Question: at what biaxial strain in the (100) plane does the minimum direct gap of WSeS (Cm) reach 1.35 eV, within 0.01 eV? I answered this with LDA calculations in SIESTA 5.4.2. The structures had been relaxed with PBE+D3(BJ) beforehand. Only -1.6, -0.8, 0, +0.8 and +1.6 % can be run, and nothing in between.

The initial calculation at 0 % gives 1.39 eV. That is too high, and one run does not show which direction helps, so I ran +1.6 % as well: 1.44 eV.

A straight line through the last two runs hits the target at about -1.28 %. The nearest available setting is -1.6 %, which gives 1.31 eV. From a linear estimate the target lies at about -0.62 %, so next is -0.8 %, the closest available. It gives 1.35 eV. That is within the tolerance of the target, so the search stops here after four runs.